Which of the 13 crystals of space group Pm that contain sulfur reaches a band gap of 0.8 eV, within 0.1 eV? The candidates are calculated in turn with LDA, using GPAW 26.7.0. The crystal structures had been relaxed with PBEsol before these calculations.

For all candidates, the mean atomic mass is known in advance:

```
candidate       mean atomic mass (u)
K2S2ClO4F                      26.08
Pb6Te2Se3S                    147.28
Hg4Te2SeS                     146.07
Al2In2SeS3                     57.34
Cd2SeS                         83.96
Zn2Hg4Te3Se2S                 125.49
Cu4BiAs2PS4                    64.35
Mg3Cd5Hg2Se8S2                 86.60
Mg3CdHgSe4S                    73.39
ZnCdSeS                        72.21
Cu4BiAs3S4                     68.01
Ta3VS10                        65.31
BaPbC2S2N2Cl2                  53.16
```

Earlier results for crystals of space group Pm that contain sulfur show that those with a higher mean atomic mass mostly have a smaller band gap. This guides the choice of the next candidate.

1. The search opens with Hg4Te2SeS. Its band gap is 0.0 eV.
2. Too low. We move to a lower mean atomic mass and take Zn2Hg4Te3Se2S, whose mean atomic mass is 125.49 u. The result is 0.0 eV.
3. The value is below the target, which points to a lower mean atomic mass. Accordingly, Mg3Cd5Hg2Se8S2 (mean atomic mass 86.60 u) is calculated and gives 0.2 eV.
4. This is too low, so a crystal with a lower mean atomic mass is chosen next: Al2In2SeS3, with a mean atomic mass of 57.34 u. It gives 1.3 eV.
5. According to a straight line through the last two points, the target lies at a mean atomic mass of about 70.64 u. The remaining candidate closest to this is ZnCdSeS (72.21 u), giving 0.8 eV.

This agrees with the target of 0.8 eV within the tolerance, which identifies the crystal sought after five runs.